### Pressure required for a target lattice parameter c in TaSe5 (Cmcm)

The aim is to find the pressure at which TaSe5 (Cmcm) has a lattice parameter c of 12.45 Å, to within 0.06 Å. Calculations were performed with rVV10 using the unnamed code. The search is restricted to the computed settings, namely 0, 1.5, 3 and 4.5 GPa.

Starting at 0 GPa, the value obtained is 12.80 Å. As pressure usually shortens the lattice parameters, and the value obtained so far was too high, the search continued with 1.5 GPa. The result was 12.67 Å. On a straight line through the last two results, the target lies at approximately 4.0 GPa. At 4.5 GPa, the closest available setting, the value is 12.28 Å. From the last two points, a linear estimate puts the target at roughly 3.2 GPa. The nearest setting is 3 GPa, where the result is 12.57 Å. The search ends without a match. Settings 3 GPa and 4.5 GPa are neighbours, and their results bracket 12.45 Å, yet both fall outside the tolerance. Linear interpolation places the target at roughly 3.6 GPa. The nearest result is that of 3 GPa, namely 12.57 Å.